We want to find the share of Au replaced by Ag at which AuSn (NiAs type) has a density of 11.02 g/cm³, give or take 0.20 g/cm³. To find it, we run SevenNet-l3i5 calculations in SevenNet. The available settings are limited to 0, 37.5, 50, 75 and 100 %.

Our first try is at 37.5 %, which gives 9.85 g/cm³. Too low so far. To see which way the value moves, we make a second run at 75 %, which gives 8.68 g/cm³. The change took us further from the target, so the next setting is 0 %, on the opposite side. It yields 10.98 g/cm³. The result falls within the tolerance, so the search is finished after three runs.

The following table gathers every run described so far, listed in the order they were made.

```
share replaced (%)  density (g/cm³)
37.5                           9.85
75                             8.68
0                             10.98
```